I want to find the share of Zn replaced by Mg at which ZnO (zinc blende) has a Young's modulus of 113.68 GPa, within 0.80 GPa. For this, I run PBE calculations in VASP 6.6.1. I can run the calculations only at the following settings: 0, 25, 50, 75 and 100 %.

I start at 100 %. The result is 126.56 GPa. Because the starting setting was already at the edge of the range and its result was too high, the search can only move in one direction. I take 75 % and obtain 122.22 GPa.

The linear estimate from the last two runs is about 26 %. The closest setting is 25 %. It gives 113.31 GPa. The result lies within the tolerance. I end the search after three runs.